Search over biaxial strain in the (0001) plane for the wanted minimum direct gap of WMoSe2S2 (P-6m2)

This part of the work searches over biaxial strain in the (0001) plane for WMoSe2S2 (P-6m2) until its minimum direct gap matches 1.8 eV to within 0.1 eV, using HSE06@PBE calculations in GPAW. Before these calculations, we relaxed all structures with PBE+D3(BJ). We can carry out the calculations at -3, -1.5, 0 and +1.5 %, and at no other settings.

First up is the run at 0 %, which gives 1.2 eV.

This falls short of the target, and a single run gives no direction, so we added a run at +1.5 %. The result is 1.0 eV.

The value moved away from the target, so the next run is on the other side, at -1.5 %, giving 1.5 eV.

From the last two points, a straight line hits the target at roughly -3.3 %. The closest setting on offer is -3 %, with a result of 1.8 eV.

With that inside the tolerance, we can stop. The search used four runs altogether.